Data for Ga3InN4 (Cm): density against biaxial strain in the (100) plane

Calculations with PBEsol in VASP 6.6.1 were used to determine the biaxial strain in the (100) plane at which the density of Ga3InN4 (Cm) reaches 6.263 g/cm³, within 0.030 g/cm³. No settings other than -3, -1.5, 0, +1.5 and +3 % were considered in the calculations.

A first run is made at 0 %. It gives 6.391 g/cm³. The next run used +1.5 %, which gave 6.255 g/cm³. This setting was chosen on the side indicated by physics, since stretching a crystal usually lowers its density and the preceding value was too high. The deviation from the target is within the tolerance. The search was therefore closed.